Dependence of the band gap of AlHO2 (Cmc2_1) on the biaxial strain in the (010) plane

The aim is to find the biaxial strain in the (010) plane at which the band gap of AlHO2 (Cmc2_1) reaches 5.310 eV, within 0.005 eV. Calculations with LDA in GPAW 26.7.0 are used to answer this. Structural relaxation was done separately, with PBE+D3(BJ), before the properties were calculated. Calculations are available only at the settings -0.8, 0, +0.8 and +1.6 %.

The search begins at 0 %, where the result is 5.284 eV. The value is below the target, and one result alone does not indicate the direction to go. A second run at +0.8 % gives 5.252 eV.

A linear estimate from the last two results places the target near -0.65 %. The closest setting that can be used is -0.8 %, and it yields 5.307 eV. The target is met at -0.8 %, where the calculation gives 5.307 eV. This took three runs.